### Search among crystals of four elements for a set band gap

Which of these 10 crystals of four elements has a band gap of 2.553 eV, within 0.100 eV? We calculate the band gap one candidate at a time, using LDA in GPAW with local orbitals. The crystal structures were relaxed beforehand with r2SCAN.

Candidates and their known mean atomic mass:

| candidate | structure | mean atomic mass (u) |
|---|---|---|
| ZrSi2GeO8 | P3m1 | 29.0 |
| Mg2SiGeO6 | Cc | 24.5 |
| Mg3Zn2Pb3S8 | C2/m | 67.6 |
| Zn3HgSeS3 | R3m | 71.5 |
| SnBiSbTe4 | C2/m | 137.1 |
| AgHgAsS3 | Cc | 79.9 |
| Mg3Zn2Cd3S8 | C2/m | 49.8 |
| MgCdHgTe3 | Imm2 | 120.0 |
| CaAlSbS | R3m | 55.2 |
| MgBeGe2As4 | I-4 | 59.8 |

Earlier results for crystals of four elements show that a higher mean atomic mass mostly goes with a smaller band gap. This guides the choice.

Start: MgBeGe2As4, with a band gap of 0.481 eV. The value falls short. A crystal with a lower mean atomic mass should help. ZrSi2GeO8, at 29.0 u, gives 4.253 eV. The last two results, on a straight line, point to a mean atomic mass of about 42.9 u. Mg3Zn2Cd3S8 (49.8 u) is nearest and gives 0.566 eV. Search closed. Based on the results so far and the search rule, the target crystal should have a mean atomic mass between 29.0 u and 49.8 u. No untried candidate falls in that range. The closest result was that of ZrSi2GeO8, at 4.253 eV.